An elastic constant C12 of 21.15 GPa, within 4.00 GPa, is sought among 15 crystals that contain magnesium. The elastic constant C12 of each candidate is obtained separately from an r2SCAN calculation in the unnamed code.

The following table gives, for each candidate, the mean nearest-neighbour distance obtained in earlier calculations.

| candidate | mean nearest-neighbour distance (Å) |
|---|---|
| Mg2SiSnO6 (R3) | 1.8769 |
| NaMgP (P4/nmm) | 2.6931 |
| Mg3TeSeS (P3m1) | 2.5660 |
| Sr3MgO4 (P4/mmm) | 2.3057 |
| Mg2Cd2TeSe3 (P3m1) | 2.6272 |
| Mg2SnO4 (spinel) | 2.0003 |
| MgSnO3 (R-3) | 2.0378 |
| Mg2Cd3Se5 (I-4m2) | 2.6078 |
| Mg2Sn (antifluorite) | 2.9277 |
| MgO (zinc blende) | 1.9762 |
| MgHgTeSe (P3m1) | 2.6910 |
| MgSiN2 (I-42d) | 1.8357 |
| MgCdS2 (P-3m1) | 2.6650 |
| MgCdTe2 (P-4m2) | 2.8089 |
| MgSnN2 (P3m1) | 2.0449 |

Within crystals that contain magnesium, previous results suggest that a larger mean nearest-neighbour distance usually comes with a lower elastic constant C12, so the mean nearest-neighbour distance serves as a guide.

The calculation for Sr3MgO4, the first candidate, yields an elastic constant C12 of 60.61 GPa. That is too high, so a crystal with a larger mean nearest-neighbour distance is chosen next: Mg2Cd2TeSe3, whose mean nearest-neighbour distance is 2.6272 Å. It gives 38.62 GPa. The last two results, taken on a straight line, point to a mean nearest-neighbour distance of about 2.8826 Å, so Mg2Sn is chosen, whose mean nearest-neighbour distance of 2.9277 Å is closest among those left. It gives 25.13 GPa. With this the result falls inside the tolerance, which identifies the crystal that was looked for.